A crystal of the required elastic constant C33 among crystals that contain carbon

The exercise asked which of 11 crystals that contain carbon had an elastic constant C33 of 434 GPa, within 9 GPa. The elastic constant C33 was calculated with PET-OMat-S in UPET 0.3.1, one candidate at a time. From earlier calculations, the formation energy was available for all candidates, as shown here.

```
candidate            formation energy (eV/atom)
ScVC2 (R-3m)                             -0.482
Cd2Co3Ni3C2 (P-4m2)                       0.054
Ta6CN2 (P-31m)                           -0.843
Ti2NbCN2 (I4/mmm)                        -1.304
Zr5Si2C3 (R-3m)                          -0.842
TaNb3C4 (R-3m)                           -0.553
ZrMoSiC (R3m)                            -0.385
TaNb4C5 (R-3m)                           -0.546
LiZr4AlC2 (P-6m2)                        -0.533
TaSiC2 (P-6m2)                            0.289
In2Co3Ni3C2 (P-4m2)                      -0.025
```

The choice was guided by earlier results for crystals that contain carbon: among them, a higher formation energy mostly came with a lower elastic constant C33.

We began with TaSiC2 and obtained 309 GPa.

Since the value was below the target, the search moved to a lower formation energy with In2Co3Ni3C2, at -0.025 eV/atom, which gave 323 GPa.

The value lay below the target, so the search moved to a lower formation energy. For ZrMoSiC, with -0.385 eV/atom, the calculation gave 235 GPa.

The result for ZrMoSiC moved away from the target, against the rule of thumb, so formation energy was not all that counted. The search went on. Since the value was below the target, the search moved to a lower formation energy with Ti2NbCN2, at -1.304 eV/atom, which gave 541 GPa.

A straight line through the last two results put the target at a formation energy of about -0.983 eV/atom. Of the remaining candidates, Ta6CN2 came nearest, at -0.843 eV/atom, and gave 435 GPa.

The result was within the tolerance of the target, which identified this crystal as the one sought.